## Biaxial strain in the (110) plane and the minimum direct gap of GaAs (zinc blende)

The task is to find the biaxial strain in the (110) plane at which the minimum direct gap of GaAs (zinc blende) reaches 1.40 eV, within 0.03 eV. TASK calculations in GPAW 26.7.0 provide the answer. We relax all structures with PBEsol before these calculations. The available runs cover -1, 0, +1 and +2 % and no settings in between.

The first run, at 0 %, gives 1.63 eV.

With the value too high and only one run done, we test +1 % to find the direction. It returns 1.41 eV.

The result lies within the tolerance, which ends the search after two runs.